We have 11 crystals of space group R-3m that contain sulfur and want the one whose Debye temperature is 395.3 K, within 10.0 K. Each candidate gets its own PET-OMat-S calculation in UPET, one after another. To guide the choice, this is the mean atomic mass of every candidate, already known:

| candidate | mean atomic mass (u) |
|---|---|
| Al2TeS | 53.41 |
| Pb2TeS | 143.51 |
| Pb8Te4SeS3 | 146.45 |
| LiAlS2 | 24.51 |
| Co3GeSnS2 | 61.75 |
| Sn8Te4SeS3 | 102.20 |
| Li4SeS | 23.13 |
| Ge4SnSe3S2 | 71.03 |
| Ge8Te4SeS3 | 79.16 |
| Sc2SeS | 50.24 |
| CdPb3Se2S2 | 119.51 |

For crystals of space group R-3m that contain sulfur, earlier results show that the mean atomic mass and the Debye temperature mostly move in opposite directions, with a higher mean atomic mass going along with a lower Debye temperature, and that guides the search.

Our first pick is LiAlS2. It comes out at 546.2 K. We're above the target, so we pick Ge4SnSe3S2, whose mean atomic mass of 71.03 u is higher. That gives 284.2 K. Following a straight line through the last two results lands at a mean atomic mass near 51.30 u. Sc2SeS, at 50.24 u, is the nearest remaining match, and it gives 389.8 K. This is the one we wanted, and the search ends after three runs.